The volume per atom of Ba2SbI (P4/mmm) was to be brought to 45.87 Å³, within 0.10 Å³, by choice of the biaxial strain in the (001) plane. The runs used PBE in VASP. The set of settings was fixed in advance at 0, +0.8, +1.6 and +2.4 %, so runs could be made at these values only.

A first run at 0 % gave 45.15 Å³. The result up to this point was too low, and stretching a crystal usually gives it more volume. The search therefore went on with +1.6 %, which gave 46.49 Å³. A linear estimate from the last two runs put the target at about +0.86 %. The run was made at +0.8 %, the nearest available, and gave 45.82 Å³. The value lay within the tolerance, which ended the search.